### Screening of crystals of space group Cmcm for a chosen formation energy

Here the question is which of 12 crystals of space group Cmcm reaches a formation energy of −0.57 eV/atom within 0.05 eV/atom, answered by calculating one candidate at a time with r2SCAN+D3(BJ) in VASP. For each candidate, the known mean atomic mass is given in the following table.

| candidate | mean atomic mass (u) |
|---|---|
| CuO2 | 32 |
| CuBiTeCl2 | 94 |
| CuBiSCl2 | 75 |
| AgC2N3 | 29 |
| CuSe | 71 |
| CuC2N3 | 22 |
| LiC2N3 | 12 |
| ZrTe5 | 122 |
| CuBiCl2O | 72 |
| TaPtTe5 | 145 |
| CsAuO | 115 |
| AuC2N3 | 44 |

Earlier results for crystals of space group Cmcm show that those with a higher mean atomic mass mostly have a lower formation energy. This trend guided the choice of candidates.

First in line is AgC2N3, yielding 0.33 eV/atom. The value lies above the target. The search therefore moves to ZrTe5, whose mean atomic mass of 122 u is higher, and obtains −0.57 eV/atom. Hence this crystal is the one being looked for, and no further candidates need to be examined.